The biaxial strain in the (010) plane at which MgWO4 (P2/c) reaches the target band gap

The aim is to find the biaxial strain in the (010) plane at which MgWO4 (P2/c) has a band gap of 3.282 eV, to within 0.004 eV. Each run uses PBEsol in VASP. Runs can be performed at -3, -2, -1 and 0 % and at no other settings.

Run one is made at 0 % and gives 3.309 eV. A value too high at the extreme setting leaves settings on one side only. Of these, -2 % comes next. Its result is 3.281 eV. The target was 3.282 eV. This result is within the tolerance, so no further run is needed.